Which shear strain between [110] and [001] brings the mean nearest-neighbour distance of BeTe (zinc blende) to 2.4089 Å, within 0.0020 Å, was established by successive PET-OMAD-S calculations with UPET 0.3.1. Only the settings 0, +2.25, +4.5 and +6.75 % can be examined, as the runs are restricted to these values.

A first run at 0 % produces 2.4315 Å. With the first run placed at one end of the range of settings and its result too high, the remaining candidates all lay on one side, and the following run, at +4.5 %, gave 2.4083 Å. That result falls within the tolerance, which brought the search to an end. An interpolation between the calculated points places an exact value of 2.4089 Å near +4.38 %.